A crystal among crystals that contain gallium with the target Debye temperature

I went looking among 16 crystals that contain gallium for one with a Debye temperature of 291.74 K (tolerance 10.00 K), running the unnamed code with r2SCAN on one candidate after another.

These are the candidates, each with its known mean atomic mass:

```
candidate	structure	mean atomic mass (u)
Ta3GaRu2	P4/mmm	136
GaInAsP	I2_12_12_1	73
GaInAs2	R3m	84
GaInP2	Cm	62
Ga6Sb3AsP2	Pmm2	77
AlGa3In2N6	P3m1	46
ZnGa2CdCu2S6	P1	53
AlGaIn2O6	Pm	42
GaIn2N3	P3m1	57
Ga2InAs2P	P3m1	73
BaAlGa	P-6m2	78
Sc2GaCo	P4/mmm	55
ScGaO3	R32	33
AlGaIn2Se6	P-6m2	80
LiGaTe2	I-42d	83
GaIn2Sb3	Imm2	111
```

From what we already know about crystals that contain gallium, a lower Debye temperature usually comes with a higher mean atomic mass. That guided the next pick.

First up was GaIn2Sb3, at 220.54 K. Too low. Next I took GaInAs2, whose mean atomic mass is lower (84 u), and got 287.06 K. That makes this the crystal I was after, matching 291.74 K closely enough.